A search among crystals of space group P6_3/m for a chosen elastic constant C44

Among 8 crystals of space group P6_3/m, one was sought whose elastic constant C44 came to 12 GPa, to within 2 GPa. The candidates were calculated one by one with PBEsol, using the unnamed plane-wave code.

The formation energy of each candidate was known from earlier calculations and is listed in the following table.

\begin{tabular}{lr}
\hline
candidate & formation energy (eV/atom) \\
\hline
Ge3N4 & -0.1560 \\
Nb3S4 & -1.2623 \\
BaMo3Te3 & -0.6192 \\
Si3N4 & -1.2195 \\
Ti4Al3 & -0.3393 \\
Si3As3N & -0.0438 \\
Sn3N4 & 0.2243 \\
Sn3P4 & 0.2607 \\
\hline
\end{tabular}

Previous results had indicated that, among crystals of space group P6_3/m, a higher formation energy usually meant a lower elastic constant C44, and candidates were chosen with this in view.

For Sn3N4, the first candidate, the elastic constant C44 was 34 GPa.

This was too high, so a crystal with a higher formation energy was taken next: Sn3P4, whose formation energy was 0.2607 eV/atom. It gave 12 GPa.

It was thus the crystal that had been looked for, with a result matching the target of 12 GPa.